Here are 17 crystals that contain cadmium. We want one whose shear modulus comes to 31.80 GPa, within 1.00 GPa. Candidates are calculated one after another with PBE in VASP. Earlier calculations already give the mean nearest-neighbour distance of each candidate. The table below lists them.

| candidate | structure | mean nearest-neighbour distance (Å) |
|---|---|---|
| ZnAl4CdO8 | F-43m | 1.958 |
| In2Cd | antifluorite | 3.034 |
| CdAu | WC type | 2.928 |
| Cd3HgSeS3 | P3m1 | 2.588 |
| Li2CdSiS4 | I-4 | 2.279 |
| MnCdSe2 | R3m | 2.581 |
| Cd2AsCl | P3m1 | 2.650 |
| MgZn3Cd2O6 | C222 | 2.041 |
| Mg2Cd2TeS3 | P3m1 | 2.537 |
| CdTe | NiAs type | 3.078 |
| Cd2HgS3 | P3m1 | 2.576 |
| Cd4HgS5 | I-4m2 | 2.572 |
| MgZnCdS3 | P3m1 | 2.429 |
| ZnCdHg2SeS3 | Pmm2 | 2.495 |
| MgCdHg2Te3S | Pm | 2.698 |
| Cd4TeSe2S | Cm | 2.654 |
| ZnCdHgS3 | P3m1 | 2.465 |

Among crystals that contain cadmium, a larger mean nearest-neighbour distance usually goes with a lower shear modulus. The search uses this as a guide.

The search opens with Cd2HgS3. Its shear modulus is 16.83 GPa. That is too low, so the next candidate should have a smaller mean nearest-neighbour distance. The choice is Li2CdSiS4, whose mean nearest-neighbour distance is 2.279 Å. It gives 18.38 GPa. The result falls short. We turn to a crystal with a smaller mean nearest-neighbour distance: MgZn3Cd2O6, at 2.041 Å. Its result is 31.72 GPa. MgZn3Cd2O6 meets the target with 31.72 GPa. That took three runs.